The candidates are 15 crystals of space group Cc. The goal is a minimum direct gap of 1.1 eV, within 0.1 eV. Each candidate is calculated separately with PBEsol in VASP. The following table lists the volume per atom of each candidate. These values come from earlier calculations.

| candidate | volume per atom (Å³) |
|---|---|
| Si3Ge2SnN8 | 12.059 |
| Cd4SiS6 | 22.671 |
| Si5GeP8 | 20.125 |
| AlAgSeS | 22.270 |
| Zn4GeS6 | 19.748 |
| ZnInSiN3 | 11.797 |
| BaGa2O4 | 15.755 |
| Al2S3 | 21.230 |
| ZrSi2N4 | 10.715 |
| Zn4SiS6 | 19.191 |
| WSnO5 | 12.042 |
| Al3GaSb4 | 29.161 |
| BiSbS3 | 24.061 |
| Zn4SnS6 | 21.274 |
| SrLa2P2Cl2 | 25.581 |

In earlier results for crystals of space group Cc, the volume per atom and the minimum direct gap mostly move in opposite directions. Candidates with a larger volume per atom are therefore expected to have a smaller minimum direct gap. This guides the choice.

Candidate one is BaGa2O4. It yields 3.0 eV. The target is lower than this result. The next choice is Al3GaSb4, whose volume per atom is larger, at 29.161 Å³. It gives 0.7 eV. From the two latest results, a linear estimate puts the target at a volume per atom of 26.830 Å³. The next candidate is SrLa2P2Cl2, whose volume per atom is 25.581 Å³. The calculation gives 1.1 eV. This crystal is the one that was looked for. The search ends here.